### The maximum zone-centre phonon frequency without LO shift of crystals of space group Cm: locating a target value

The question to be answered is which of 16 crystals of space group Cm has a maximum zone-centre phonon frequency without LO shift of 380 cm⁻¹, within 20 cm⁻¹. The maximum zone-centre phonon frequency without LO shift is calculated for one candidate at a time with PET-OMAD-S in UPET.

The volume per atom of each candidate is known from earlier calculations and is listed in the table below.

```
candidate     volume per atom (Å³)
YSc4InN6                     11.90
Ba2Li2Cd3Sn3                 26.46
Al3In3As2P4                  23.67
Al4Te2SeS                    23.94
Si5Ge3Sn4                    27.37
W2Si3Ge                      13.76
ZrNbV4                       15.27
Sn4Te2SeS5                   25.52
Si4Ge5Sn2C                   21.11
ScGa5N6                      11.83
Ga3InSbAs3                   25.51
B5SbP6                       13.89
YScIn2N4                     12.66
MgCd7Te5Se3                  31.63
Ga2In3As5                    25.94
Y3Sc4N7                      12.52
```

Earlier results for crystals of space group Cm show that those with a larger volume per atom mostly have a lower maximum zone-centre phonon frequency without LO shift. This is used to guide the choice of the next candidate.

The first candidate chosen is MgCd7Te5Se3. Its maximum zone-centre phonon frequency without LO shift is calculated as 241 cm⁻¹.

Since the result falls short of the target, the next candidate should have a smaller volume per atom. Ba2Li2Cd3Sn3 is chosen (26.46 Å³), and 392 cm⁻¹ is obtained.

For Ba2Li2Cd3Sn3, a value of 392 cm⁻¹ is found, which meets the target. The search is therefore complete after two runs.